The aim is to find the share of Ge replaced by Si at which the bulk modulus of GeC (rock salt) equals 246.69 GPa to within 3.00 GPa. Calculations were performed with PBE in VASP 6.6.1. Within this data set, the setting takes the values 0, 25, 50, 75 and 100 % only.

A first run was made at 25 %. It gives 180.77 GPa. The value is too low. To determine the direction of change, a second run at 0 % was made, which gives 176.50 GPa. The previous change moved the value away from the target. A run on the opposite side, at 50 %, gives 192.93 GPa. The previous change moved the value toward the target without reaching it. Continuing in the same direction, the run at 75 % gives 213.95 GPa. The value approached the target but did not reach it. The next run, at 100 %, yields 245.91 GPa. The result agrees with the target of 246.69 GPa within the tolerance, so no further runs were made.

All runs are summarized in the table below, in the sequence in which they were carried out.

```
share replaced (%)  bulk modulus (GPa)
25                              180.77
0                               176.50
50                              192.93
75                              213.95
100                             245.91
```